The aim is to locate the share of S replaced by Se for which the lattice parameter a of ScS (rock salt) comes to 5.186 Å within 0.002 Å, using HSE06 in the unnamed code. The choice is restricted to 0, 3.7, 6.25 and 12.5 %, since those are the only settings at which runs can be made.

The first run, at 3.7 %, gives 5.194 Å. The result lies above the target, and a second run at 0 % is needed to see which way the value moves. It comes out at 5.185 Å. The result is within the tolerance, which ends the search after two runs. For exactly 5.186 Å, the interpolation between runs points to roughly 0.41 %.